Our task is to find, among 13 crystals that contain calcium, a crystal whose bulk modulus equals 56 GPa within 2 GPa. Calculations with PET-MAD-S 1.6 in UPET 0.3.1 are carried out for one candidate at a time.

The volume per atom of each candidate is known from earlier calculations and is listed in the following table.

| candidate | volume per atom (Å³) |
|---|---|
| Ca3SnTe4 (Pm-3m) | 32.37 |
| CaCuAuSn2 (P2/c) | 22.84 |
| BaCaW2O8 (I-4) | 14.90 |
| Ca2ZrHfTe6 (P2_1/c) | 31.14 |
| Ca3PbF8 (Cmmm) | 14.47 |
| CaPbF4 (P4/mmm) | 15.42 |
| BaCaGa4P4 (P-3m1) | 22.29 |
| CaPd2 (cubic Laves) | 18.97 |
| Ca4NbAsS8 (C2/m) | 23.40 |
| CaMoGeO6 (P312) | 12.29 |
| CaHgF3 (R3c) | 16.52 |
| CaZn2Cu3 (Cmmm) | 15.55 |
| Ca12As3PN4 (Pm) | 21.18 |

Earlier results for crystals that contain calcium show that those with a larger volume per atom mostly have a lower bulk modulus. This guides the choice of the next candidate.

For BaCaGa4P4, the first candidate, the bulk modulus is found to be 62 GPa. Since the value is too high, the next candidate should have a larger volume per atom. We choose Ca4NbAsS8 (23.40 Å³), which gives 57 GPa. The result matches the target of 56 GPa within the tolerance, so this is the crystal we were looking for.